The task was to determine the pressure that brings the lattice parameter a of FeBN2 (P-3m1) to 2.5556 Å within 0.0020 Å. I used LDA in CP2K 2026.2 for this. As it stands, we can compute results at 0, 2, 4 and 8 GPa and at no other settings.

The calculation at 0 GPa, the first of the series, gave 2.5992 Å. It is known that pressure usually shortens the lattice parameters. As the value was too high, the next run used 2 GPa, and the result was 2.5905 Å. A linear estimate from the last two runs places the target at about 10.0 GPa. I ran the nearest available setting, 8 GPa, and obtained 2.5569 Å. As this is within the tolerance, no further runs were needed. The search took three runs in total.